Which of these 13 crystals of three elements has a minimum optical phonon frequency of 41.4 cm⁻¹, within 6.0 cm⁻¹? The minimum optical phonon frequency is calculated with r2SCAN in the unnamed plane-wave code, one candidate at a time. Earlier calculations have already provided the volume per atom for all candidates. They are:

\begin{tabular}{lr}
\hline
candidate & volume per atom (Å³) \\
\hline
TaNb2C3 (P-3m1) & 11.2 \\
AlGa4N5 (I-4m2) & 11.2 \\
CaTiO3 (R-3) & 12.1 \\
LaPd2Ge2 (I4/mmm) & 19.5 \\
Ta3NbC4 (P4/mmm) & 11.1 \\
Al2AsP (R-3m) & 17.1 \\
Ga3B2Sb5 (R3m) & 24.4 \\
Li2HCl (R-3m) & 13.2 \\
VWC2 (P-3m1) & 9.9 \\
BaZnF4 (Cmc2\_1) & 14.8 \\
Ga2SbAs (Pmn2\_1) & 25.7 \\
ScInN2 (Cm) & 14.9 \\
Al3As2P (P3m1) & 22.1 \\
\hline
\end{tabular}

Since earlier results for crystals of three elements show a larger volume per atom mostly going with a lower minimum optical phonon frequency, the search follows that pattern when choosing candidates.

The search begins with Ta3NbC4, at 118.0 cm⁻¹. Too high. We move to a larger volume per atom and try LaPd2Ge2 (19.5 Å³), which gives 47.0 cm⁻¹. So this is the crystal we were looking for.